Screening crystals of two elements by maximum zone-centre phonon frequency without LO shift

Calculations with VASP 6.6.1, using LDA, are performed candidate by candidate in order to find which of 14 crystals of two elements has a maximum zone-centre phonon frequency without LO shift of 348.54 cm⁻¹, within 30.00 cm⁻¹.

Each candidate's mean atomic mass is known from the outset and appears in the table that follows.

| candidate | structure | mean atomic mass (u) |
|---|---|---|
| SnS | rock salt | 75.38 |
| MgO2 | Pa-3 | 18.77 |
| TiGe | zinc blende | 60.25 |
| PdAs2 | C2/c | 85.42 |
| AuSn | NiAs type | 157.84 |
| CdS | wurtzite | 72.23 |
| TiO2 | Pbcn | 26.62 |
| HfB2 | P6/mmm | 66.70 |
| NbRh3 | Cu3Au type | 100.41 |
| Al2Cu | antifluorite | 39.17 |
| GdAg | CsCl type | 132.56 |
| TaP | I4_1md | 105.96 |
| BaLi5 | P6/mmm | 28.67 |
| ZnAg | CsCl type | 86.62 |

Earlier results for crystals of two elements show that those with a higher mean atomic mass mostly have a lower maximum zone-centre phonon frequency without LO shift, and this guides the choice of candidate.

The calculation for Al2Cu, the first candidate, yields 293.16 cm⁻¹. The next candidate, BaLi5, has a lower mean atomic mass, namely 28.67 u, since the last result was too low. Its value is 339.81 cm⁻¹. This is the crystal that was sought, and the search ends after two runs.